For Zr2SiC (Pmmn), which pressure gives a lattice parameter b of 5.091 Å, to within 0.003 Å? Calculations with PET-OMat-S, run in UPET 0.3.1, will tell us. The set of available settings is limited to 0, 1.5, 3 and 4.5 GPa.

At 0 GPa, the first calculation gives 5.155 Å. At this stage the value is too high. We know that pressure usually shortens the lattice parameters, so we move to 3 GPa and obtain 5.112 Å. From a straight line through the two most recent points, the target lies near 4.5 GPa. At 4.5 GPa, the nearest available setting, the result is 5.092 Å. As this falls within the tolerance, we stop the search, having made three runs in total.